Target: a minimum direct gap of 6.690 eV, within 0.200 eV. Candidates: 8 crystals with the fluorite structure. Method: LDA in Elk 10.4.9, one candidate per run. Structural relaxation was done in advance, with PBEsol. The mean atomic mass of every candidate is already known and is listed below.

```
candidate  mean atomic mass (u)
HfO2                         70
SrCl2                        53
MgF2                         21
ZrO2                         41
CaF2                         26
HgF2                         80
SrF2                         42
TiO2                         27
```

Previous results on crystals with the fluorite structure indicate that the minimum direct gap is mostly smaller when the mean atomic mass is higher. This trend directs the search.

1. First, HgF2 is calculated. Result: 0.678 eV.
2. Below target, so the next candidate is TiO2, with a lower mean atomic mass of 27 u. It gives 1.750 eV.
3. Since the value is below the target, the search moves to a lower mean atomic mass. MgF2, at 21 u, yields 6.777 eV.

The search ends with this crystal.